### Which of the films that contain oxygen has the wanted ionisation energy

Which of these 11 films that contain oxygen has an ionisation energy of 7.551 eV, within 0.100 eV? To find out, we calculate the ionisation energy candidate by candidate, with PBEsol in VASP. Before starting, it helps to recall the band gap of the candidates, known from earlier calculations:

```
candidate         crystal structure                   film  band gap (eV)
Ga3NO3(0001)                 P6_3/m                  6.2 Å           1.67
WPbO4(001)                   I4_1/a                 11.9 Å           2.92
MgZn3O4(100)                   Imm2                  3.5 Å           1.63
HfSnO4(010)                    Cmmm                  6.8 Å           2.68
Sc2O3(100)                     C2/m                 16.9 Å           3.74
PbCO3(010)                        –  8 Å, O at the surface           3.54
Li2TaSbO6(11-20)                R-3                 10.3 Å           2.32
CaAlInO4(11-20)                 R3m                  8.5 Å           1.95
RbReO4(001)                  I4_1/a                  9.7 Å           4.28
ZrO2(001)                    rutile                  4.8 Å           2.53
LuCrO3(100)                    Pnma                  5.5 Å           0.43
```

To choose among the candidates, we use a trend seen in earlier results for films that contain oxygen: those with a larger band gap mostly show a higher ionisation energy. Our starting candidate is Li2TaSbO6(11-20). Its ionisation energy turns out to be 7.156 eV. Since the value is too low, the next candidate should have a larger band gap. We take HfSnO4(010), with 2.68 eV, which gives 7.603 eV. With this, the target of 7.551 eV is met, and the search among the crystals ends.